# Picking a crystal by its density from crystals that contain antimony

I look among 14 crystals that contain antimony for one with a density of 5.57 g/cm³, within 0.20 g/cm³. Each candidate is calculated separately with PBE in VASP. The following table gives the known mean atomic mass of every candidate.

| candidate | structure | mean atomic mass (u) |
|---|---|---|
| In2BSb2As | P3m1 | 93.1 |
| Al6Ga2SbP7 | Cm | 40.0 |
| VNi2Sb | Heusler | 72.5 |
| Al2SbAs | R3m | 62.7 |
| Ga7Sb3As2P2 | P1 | 76.1 |
| Bi3SbAsClO4 | Cm | 92.3 |
| GaIn2Sb2As | Pm | 103.0 |
| NiCuAg4Sb2 | Pmm2 | 99.7 |
| Sb2AsPO8 | C2 | 39.8 |
| CsSb2S4 | P-1 | 72.1 |
| Nb6BiSb | Pm-3 | 111.0 |
| Sb2TeS2 | I4/mmm | 87.0 |
| AlGa4Sb4N | Cm | 80.7 |
| BaSb2 | Pa-3 | 127.0 |

In earlier results for crystals that contain antimony, the mean atomic mass and the density mostly rise together: a higher mean atomic mass usually means a higher density. I let this guide the search.

The first candidate is Ga7Sb3As2P2, and its density comes out as 5.00 g/cm³. Too low. The next candidate should have a higher mean atomic mass, so I pick Sb2TeS2 (87.0 u), which gives 5.58 g/cm³. It matches the target of 5.57 g/cm³ within the tolerance, so this is the crystal I was looking for.